I looked for the biaxial strain in the (001) plane at which GaSb (zinc blende) has a density of 5.681 g/cm³, within 0.010 g/cm³. The runs used r2SCAN in GPAW. We can only run it at -2, 0, +1 and +2 %.

I began with a run at 0 %. It came out at 5.542 g/cm³. The value so far is too low. We know that stretching a crystal usually lowers its density. So I tried -2 % next. It gives 5.674 g/cm³. This lies within the tolerance of the target. The search took two runs.